Which pressure gives LiICl2 (R-3m) the volume per atom we want

So for LiICl2 (R-3m), we're looking for the pressure where the volume per atom comes out at 31.355 Å³, within 0.300 Å³. The runs are PBE+D3(BJ), done in VASP. Runs are possible at 0, 1.5, 3 and 4.5 GPa. That's the full list.

We start at 4.5 GPa. That gives 24.398 Å³. Our value is too low. Because pressure lowers the volume per atom, the next step is 3 GPa. It gives 25.734 Å³. The value moved toward the target but stopped short. So we try 1.5 GPa, further along. It gives 27.664 Å³. That step went the right way, but not far enough. So we go further, to 0 GPa. We get 31.313 Å³. That is within the tolerance. We stop here.